### Biaxial strain in the (001) plane and the strain normal to the plane of CrW3C2N2 (Fmm2): locating a target value

The task is to find the biaxial strain in the (001) plane at which CrW3C2N2 (Fmm2) has a strain normal to the plane of 1.48 %. A deviation of 0.10 % is allowed. Each run is a calculation with PBEsol, done in the unnamed code. A calculation is possible at -2.4, -1.2, +1.2 and +2.4 %, but at no other setting.

Start with −1.2 %. The calculation returns 0.70 %. We have a value that is too low. It is known that a crystal that is stretched in a plane usually gets thinner across it. This points to −2.4 % as the next setting. That run gives 1.46 %. The result lies within the tolerance. We are done after two runs.